At which biaxial strain in the (010) plane does the volume per atom of NiRuGe2 (Pmn2_1) reach 13.70 Å³, within 0.02 Å³? This is determined here through r2SCAN calculations in VASP. Calculations are available only at the following settings: -3, -2, -1 and 0 %.

The run at −1 % returns 13.94 Å³.

At this stage the result is too high. It is known that stretching a crystal usually gives it more volume. The search therefore moves to −3 %, where the value is 13.69 Å³.

This lies within the tolerance, and the search ends here.